In this example we have 11 germanium-doped crystals and want to find one whose substitution energy is 0.569 eV, within 0.100 eV. The substitution energy is calculated for one candidate at a time, using PBEsol in VASP 6.6.1.

The change in volume per atom of each candidate is already known from earlier calculations, and the table below lists it.

```
candidate  crystal structure                                                             defect  change in volume (%)
Al2GaP3                 C222                                         Ge-doped, cell of 24 atoms                  0.02
CoNi2Si6               P-3m1                                         Ge-doped, cell of 36 atoms                  0.72
Si4SnC5                   Cm                                         Ge-doped, cell of 30 atoms                  0.95
K2AgBiSb2              P-4m2                                         Ge-doped, cell of 24 atoms                 −1.11
Al4Sb3P                 Pmm2  Ge-doped, +2% biaxial strain in the (001) plane, cell of 32 atoms                  0.37
Ga2AsP                   R3m                                         Ge-doped, cell of 32 atoms                  0.07
AlGa2As3                P3m1                                         Ge-doped, cell of 24 atoms                  0.17
Al2CdS4                  I-4                                         Ge-doped, cell of 35 atoms                  1.08
Si5Sn                   Fmm2                                         Ge-doped, cell of 36 atoms                  0.32
Al2GaAs2P               P3m1                                         Ge-doped, cell of 24 atoms                  0.32
Zn2SiSnO6             P2_1/c                                         Ge-doped, cell of 40 atoms                  1.42
```

To choose among the candidates, we rely on earlier results for germanium-doped crystals. In those, a larger change in volume per atom has mostly been accompanied by a higher substitution energy.

1. To get started, we calculate Ge-doped Zn2SiSnO6 and obtain 2.928 eV.
2. The result is too high. Following our rule, we turn to Ge-doped K2AgBiSb2, which has a smaller change in volume per atom of −1.11 %, and obtain −0.104 eV.
3. To bring the value up toward the target, we pick a crystal with a larger change in volume per atom, namely Ge-doped Al2GaP3 with 0.02 %. It yields 1.766 eV.

At this point the search has come to an end without a match. Judging from the results so far and the rule that guided the search, the crystal we are looking for should have a change in volume per atom between −1.11 % and 0.02 %. However, none of the candidates we have not yet tried falls in that range, so there is nothing left to test. The closest result we obtained was that of Ge-doped K2AgBiSb2, at −0.104 eV, after three runs in total.